Screening crystals that contain sodium for a target minimum direct gap

Goal: find which of 13 crystals that contain sodium has a minimum direct gap of 1.940 eV, within 0.200 eV. We calculate the minimum direct gap one candidate at a time with HSE06@PBE in GPAW. The structures come from an earlier relaxation with PBEsol, a different method from the one used here. Known beforehand for all candidates, the mean atomic mass is:

```
candidate	structure	mean atomic mass (u)
NaLaMg4Sb4	P2/m	75
Na2Sb2TeSe3	Pm	82
Na2In3AgS6	C2/m	58
NaBCl4	Cmcm	29
NaS	P-62m	28
Na2TaNbO6	Fm-3m	42
Na2LiN3O6	Imm2	16
KNa2AgO2	I4mm	37
NaAgO2	C2/m	41
NaRhO2	R-3m	39
NaLiTa2O6	P4/mmm	49
Na2CdSnS4	I-42m	51
Na2ClF	P4/mmm	25
```

For crystals that contain sodium, earlier results link a higher mean atomic mass to a smaller minimum direct gap in most cases. That guides which candidate comes next.

We start with NaAgO2 and get 2.694 eV.

Since the value is too high, we try NaLiTa2O6, which has a higher mean atomic mass (49 u). Result: 4.149 eV.

This does not fit the rule of thumb: NaLiTa2O6 lands further from the target. Other things besides the mean atomic mass matter, so we keep searching. We need a lower value and turn to NaLaMg4Sb4, with a higher mean atomic mass of 75 u. It returns 0.934 eV.

We need a higher value and turn to Na2In3AgS6, with a lower mean atomic mass of 58 u. It returns 1.882 eV.

That settles it. This crystal is the one sought, found after four runs.